Using the number of layers to bring the band gap of Cu2WS4 (P-42m) to a wanted value

Problem: at which number of layers does the band gap of Cu2WS4 (P-42m) reach 1.518 eV, within 0.010 eV? We answer this with vdW-DF-cx calculations in VASP 6.6.1. All geometries come from an earlier relaxation with PBE+D3(BJ). Calculations are available only at the following settings: 1, 2, 3 and 4 layers.

At 3 layers, the first result is 1.444 eV. The value is too low, but one result does not show the direction. A second run at 2 layers gives 1.523 eV. Here the result meets the target within the tolerance, and the search is complete after two runs.